This section determines the biaxial strain in the (001) plane at which LaSe (rock salt) attains a density of 6.25 g/cm³, with a tolerance of 0.01 g/cm³. All runs use PBE in Quantum ESPRESSO 7.5. Only the settings 0, +0.5, +1 and +1.5 % can be computed.

We begin at 0 %. The result is 6.36 g/cm³.

The value so far is too high. It is known that stretching a crystal usually lowers its density. The next setting is therefore +1 %, on the side this points to. It gives 6.25 g/cm³. This lies within the tolerance. The search ends here.